**Screening of crystals of space group Cm for a chosen volume per atom**

Among 12 crystals of space group Cm, we search for one with a volume per atom of 22.540 Å³ within 0.500 Å³. Candidates are computed one by one using PBEsol in VASP. The mean atomic mass of each candidate is already known and listed below.

```
candidate     mean atomic mass (u)
YSc2AlO6                      30.2
B4P3N                         18.8
BaSr3CaO5                     52.0
HfTi3ZnAu                     97.4
Al3GaIn2P6                    47.2
Al3GaIn2Sb6                   92.6
Al3GaIn2As6                   69.2
MnCdSeS                       69.6
Mg4TeS3                       40.1
Mg5TeSe2S2                    47.1
AlGaIn4As3P3                  72.8
SiGe7                         67.1
```

Earlier results for crystals of space group Cm indicate that those with a higher mean atomic mass mostly have a larger volume per atom, which is used to guide the search.

Starting with AlGaIn4As3P3 yields 24.926 Å³.

Next is SiGe7, whose mean atomic mass of 67.1 u is lower. Its result is 22.347 Å³.

The result matches the target of 22.540 Å³, so this crystal is the one sought.